At which pressure does LaH2 (fluorite) attain a lattice parameter a of 5.53 Å, to within 0.01 Å? This was determined from PBEsol calculations performed with the unnamed code. Calculations are available only at the following settings: 0, 2.5, 5 and 10 GPa.

An initial calculation at 0 GPa yields 5.60 Å. Because pressure usually shortens the lattice parameters, a value that is too high indicates on which side the target lies. The next run was therefore made at 5 GPa and yielded 5.47 Å. A linear estimate from the last two results places the target near 2.7 GPa. At the closest available setting, 2.5 GPa, we obtain 5.53 Å. This lies within the tolerance of the target value, and the search therefore stops here.